Using pressure to adjust the volume per atom of AlB5P6 (P-62m)

The question is this. At which pressure does the volume per atom of AlB5P6 (P-62m) reach 14.756 Å³, within 0.100 Å³? We answer it with calculations using PBE+D3(BJ) in GPAW 26.7.0. Runs can only be made at 0, 2, 4 and 6 GPa.

The first run, at 0 GPa, gives 16.345 Å³.

Here the result is too high. Since pressure lowers the volume per atom, we can tell where to look rather than guess. The next run uses 4 GPa, and it yields 14.815 Å³.

This meets the target of 14.756 Å³ within the tolerance. The search took two runs.